Which share of Br replaced by I gives CuBr (zinc blende) the wanted Poisson's ratio

Question: for which share of Br replaced by I is the Poisson's ratio of CuBr (zinc blende) equal to 0.362, within 0.002? I settle it with calculations at the PBEsol level in VASP 6.6.1. I can only carry out calculations at 0, 25, 50, 75 and 100 % and at no other setting.

Starting at 0 %, I get 0.395.
Starting from the extreme setting gave a value that is too high, so I move inward to 50 %. The result is 0.369.
I draw a straight line through the last two results. It meets the target near 63 %, so I run at 75 %, the closest setting, and get 0.361.
This satisfies the tolerance, so no further run is needed.

The table below lists every run I made, in the order I made them.

<table>
<tr><th>share replaced (%)</th><th>Poisson's ratio</th></tr>
<tr><td>0</td><td>0.395</td></tr>
<tr><td>50</td><td>0.369</td></tr>
<tr><td>75</td><td>0.361</td></tr>
</table>